Among 9 crystals of space group Immm, I look for one whose band gap is 3.280 eV within 0.080 eV. Each candidate gets its own HSE03 calculation in VASP. For the structures, I used the result of a relaxation with PBE done before these runs. The candidates and their known mean atomic mass are as follows.

| candidate | mean atomic mass (u) |
|---|---|
| Pb3TeSe2 | 151.19 |
| La3Sn2N3O4 | 63.35 |
| La3Si2N3O4 | 48.24 |
| TiSi3O8 | 21.68 |
| La3Ti2N3O4 | 51.54 |
| La3Ge2N3O4 | 55.67 |
| Ti3SiO8 | 24.97 |
| HfTiSi2O8 | 34.21 |
| Ce2ZrO6 | 51.94 |

Earlier results for crystals of space group Immm show that those with a higher mean atomic mass mostly have a smaller value of band gap. I use this to choose the next candidate.

The search begins with HfTiSi2O8. Its band gap is 2.684 eV.

Since this falls short, the next candidate should have a lower mean atomic mass. I choose TiSi3O8, at 21.68 u, and get 3.280 eV.

The result lies within the tolerance, so this crystal is the one sought.